Crystals that contain lead screened for mean nearest-neighbour distance

The task is to find, among 15 crystals that contain lead, one with a mean nearest-neighbour distance of 2.5020 Å, within 0.0500 Å. Candidates are calculated one by one with optB88-vdW in SIESTA. Already known for all candidates is the mean atomic mass, listed here:

```
candidate,mean atomic mass (u)
Rh3Pb2S2 (R-3m),112.5
MgPb3 (P-6m2),161.5
IrPb (P6/mmm),199.7
Y2TiPbO6 (R32),52.9
BaSn3Pb2O9 (P4/mmm),70.1
SrZr2PbO6 (P4/mmm),57.3
GeSnPb2Cl8 (P2/m),74.1
RbPbI2Br (Pmmm),125.3
Sn2Pb4P2O13 (Imm2),63.6
TiPbCO (P3m1),70.8
HgPdPb4 (I422),189.3
Sn2Pb4Bi2O13 (Imm2),80.6
Cd2SnPbP4 (I-4),84.3
PbO (rock salt),111.6
Si3Pb (Fmm2),72.9
```

The choice is guided by earlier results. For crystals that contain lead, a higher mean atomic mass mostly means a larger mean nearest-neighbour distance.

For the first candidate, GeSnPb2Cl8, the mean nearest-neighbour distance is 2.9349 Å. Too high. Next comes Y2TiPbO6, whose mean atomic mass is lower at 52.9 u. Its result is 2.0521 Å. Drawing a straight line through the last two points gives a mean atomic mass near 63.7 u. Sn2Pb4P2O13, at 63.6 u, is the nearest remaining choice. It yields 1.9551 Å. With Sn2Pb4P2O13, the value went the wrong way. The mean atomic mass alone does not decide the outcome. We go on. Since the result is too low, the next choice is Si3Pb, with a higher mean atomic mass of 72.9 u. The calculation gives 2.4677 Å. This crystal is the one we were looking for. The search ends after four runs.